The question is which of 9 crystals of space group I-42d has a band gap of 1.582 eV, within 0.090 eV. The band gap is calculated with mTASK in VASP 6.6.1, one candidate at a time. Before the calculations, the structures were relaxed with r2SCAN.

The mean atomic mass of each candidate is already known and is listed in the following table.

```
candidate  mean atomic mass (u)
Mg2TeSe                      64
Al2TeC                       48
InCuSe2                      84
CdGeAs2                      84
Al2CO                        20
BeGeAs2                      58
GaCuSe2                      73
CdSnP2                       73
ZnGeAs2                      72
```

Earlier results for crystals of space group I-42d show that those with a higher mean atomic mass mostly have a smaller band gap, and this trend guided the choice. A calculation for BeGeAs2, the first candidate, yields 1.398 eV. This is too low, so a crystal with a lower mean atomic mass is taken next: Al2TeC, with a mean atomic mass of 48 u. It gives 1.610 eV. Its result meets the target of 1.582 eV within the tolerance, which identifies it as the crystal sought.